## Candidates for a target work function among films that contain phosphorus

Question: which of 13 films that contain phosphorus has a work function of 4.18 eV, within 0.05 eV? The work function is calculated with PBE in VASP, one candidate at a time.

Table: mean nearest-neighbour distance of the candidates, from earlier calculations.

\begin{tabular}{lrrr}
\hline
candidate & crystal structure & film & mean nearest-neighbour distance (Å) \\
\hline
Ru2AsP(010) & Pmc2\_1 & 19.5 Å & 2.30 \\
Ga3P2N(110) & – & 12 Å, N at the surface & 2.18 \\
Zr2NiP(010) & P2\_1/m & 5.5 Å & 2.46 \\
GaRu2P(001) & P2\_1 & 9.7 Å & 2.37 \\
ScCuP2(100) & P4/nmm & 7.2 Å & 2.38 \\
B6P(10-11) & R-3m & 9.5 Å & 1.76 \\
GaAlP2(0001) & – & 13 Å, Al at the surface & 2.35 \\
In5As3P2(001) & – & 14 Å, P at the surface & 2.77 \\
NbVP2(010) & Imm2 & 4.9 Å & 2.39 \\
BaNi2P2(100) & I4/mmm & 7.9 Å & 2.42 \\
LaY3P4(100) & I4/mmm & 14.4 Å & 2.83 \\
Zr2Co2SbP(11-20) & R3m & 8.3 Å & 2.41 \\
LaP(001) & rock salt & 18.1 Å & 2.98 \\
\hline
\end{tabular}

Trend for films that contain phosphorus from earlier results: larger mean nearest-neighbour distance, mostly smaller work function. The search follows this trend.

The first candidate is BaNi2P2(100). Its work function comes out as 3.77 eV. Below target, so the next choice is Ga3P2N(110), with a smaller mean nearest-neighbour distance of 2.18 Å. It yields 4.86 eV. The straight line through the two latest results reaches the target near a mean nearest-neighbour distance of 2.33 Å. The nearest candidate left is GaAlP2(0001), at 2.35 Å, which gives 4.37 eV. From the last two results, a linear estimate places the target at a mean nearest-neighbour distance of about 2.42 Å. The candidate nearest to this is Zr2Co2SbP(11-20), with a mean nearest-neighbour distance of 2.41 Å. It gives 3.77 eV. The value is below the target. The next candidate, ScCuP2(100), has a smaller mean nearest-neighbour distance (2.38 Å) and gives 4.20 eV. This crystal satisfies the tolerance for the target value 4.18 eV, which ends the search after five runs.